Here we search among 8 crystals of space group P4/mmm for a crystal with a volume per atom of 42.17 Å³, give or take 1.00 Å³. Each candidate is calculated separately with PBE in VASP.

The table below gives the mean atomic mass of each candidate, a value we already know before the search begins.

| candidate | mean atomic mass (u) |
|---|---|
| MgBe2Te2O | 52.3 |
| CsBe | 71.0 |
| ScGaS | 48.9 |
| HoSiI4 | 116.8 |
| GeSn5 | 111.0 |
| Ni5Cu | 59.5 |
| Mg2Ti3O3 | 30.0 |
| ScF5 | 23.3 |

Earlier results for crystals of space group P4/mmm show that those with a higher mean atomic mass mostly have a larger volume per atom as well, and we can use this to guide our choice. For ScF5, the first candidate, the result is 13.62 Å³. To bring the value up toward the target, we pick a crystal with a higher mean atomic mass, namely CsBe with 71.0 u. It yields 41.90 Å³. So this is the crystal we were looking for, with a result close enough to 42.17 Å³. The search took two runs.